Here we search for the strain along [010] under uniaxial stress that gives ZrVMn (Imma) a mean nearest-neighbour distance of 2.6507 Å, within 0.0007 Å. Each run is a calculation with PBE in VASP. For this question, the runs are limited to -0.75, 0, +0.75 and +1.5 %. Other settings cannot be computed here.

The calculation at 0 % comes first and gives 2.6555 Å. Too high. To see which way the value moves, we need a second run, this time at +1.5 %. It gives 2.6459 Å. With a straight line through the two latest results, we expect the target near +0.75 %. The nearest setting we have is +0.75 %, and there we get 2.6510 Å. This falls within the tolerance, so the search is finished.